**Searching crystals that contain platinum for a given linear thermal expansion coefficient at 300 K**

The workflow calculates the linear thermal expansion coefficient at 300 K of 14 crystals that contain platinum, one at a time. It stops when a result lies within 0.30 ×10⁻⁶/K of 11.40 ×10⁻⁶/K. The calculations use PBEsol in VASP 6.6.1. Earlier calculations provide the starting data. The table lists the Debye temperature for each candidate.

\begin{tabular}{lrr}
\hline
candidate & structure & elastic Debye temperature (K) \\
\hline
LiMgPtSn & F-43m & 299.4 \\
VPt & P4/mmm & 450.2 \\
Al3Pt5 & Cmmm & 320.6 \\
Ti2NiPtGe2 & P-4m2 & 391.6 \\
LuPt3 & Cu3Au type & 291.9 \\
LuPtSi & Pnma & 304.2 \\
In2Pt & antifluorite & 202.8 \\
ScPtSb & half-Heusler & 299.9 \\
AlPt & Pnma & 301.7 \\
PdPt2Te6 & R-3 & 221.8 \\
CdPtF6 & R-3 & 215.6 \\
LaPt & Cmcm & 169.9 \\
AgPt & P4/mmm & 236.9 \\
Sc3AuPt2 & P-3m1 & 246.2 \\
\hline
\end{tabular}

Earlier results cover crystals that contain platinum. They show that a higher Debye temperature mostly comes with a smaller linear thermal expansion coefficient at 300 K. The workflow uses this to pick candidates.

1. The search starts with PdPt2Te6. The result is 10.48 ×10⁻⁶/K.
2. The value is too low. In2Pt is calculated next, because its Debye temperature of 202.8 K is lower. The result is 11.31 ×10⁻⁶/K.

Its result matches the target of 11.40 ×10⁻⁶/K within the tolerance. This crystal is the one sought.